To find the pressure at which the lattice parameter c of Al4CuRh (P4/mmm) comes to 5.405 Å within 0.006 Å, we ran MACE-MPA-0 calculations in MACE. Runs were only possible at 0, 3, 6, 9 and 12 GPa.

Starting at 12 GPa, we obtained 5.346 Å. Because pressure usually shortens the lattice parameters and the last result was too low, the next setting followed directly: 6 GPa. Its run gave 5.392 Å.

Following a straight line through the last two points, the target should be reached near 4.3 GPa. We used 3 GPa, the nearest available setting, and obtained 5.421 Å. The search ended without a match. The target of 5.405 Å lay between the results for 3 GPa and 6 GPa, which are adjacent settings, yet both missed the tolerance. 6 GPa came closest at 5.392 Å. Linear interpolation put the target at about 4.7 GPa.

For reference, all runs are given below in the order in which they were performed.

| pressure (GPa) | c (Å) |
|---|---|
| 12 | 5.346 |
| 6 | 5.392 |
| 3 | 5.421 |